## Search among sheets that contain selenium for a target in-plane Young's modulus

We searched 11 sheets that contain selenium for one with an in-plane Young's modulus of 64.1 N/m (within 1.0 N/m). Candidates were calculated one after another with PET-MAD-S 1.6 in UPET. Each candidate's mean nearest-neighbour distance had been calculated earlier. These values are given below.

```
candidate      mean nearest-neighbour distance (Å)
WSe2                                          2.54
Al2SeS                                        2.39
InSe                                          2.65
Ga2TeSe                                       2.51
GaSe                                          2.46
AlSe                                          2.45
TiSe2                                         2.55
Sn2Pb2Se3S                                    2.70
AlGa2In3Se3S3                                 2.49
Sn2Pb2SeS3                                    2.63
Ga6TeSe3S2                                    2.43
```

Earlier results had shown that, for sheets that contain selenium, the mean nearest-neighbour distance and in-plane Young's modulus mostly move in opposite directions, a larger mean nearest-neighbour distance going with a lower in-plane Young's modulus. This informed the choice. A first calculation for AlSe gave 76.2 N/m. Too high. The next candidate, Ga2TeSe, had a larger mean nearest-neighbour distance of 2.51 Å and came out at 63.0 N/m. Joining the last two results by a straight line gave a mean nearest-neighbour distance of about 2.50 Å. We took AlGa2In3Se3S3, the nearest remaining candidate at 2.49 Å, and got 64.3 N/m. It was within the tolerance, so this crystal was the one sought and the search stopped.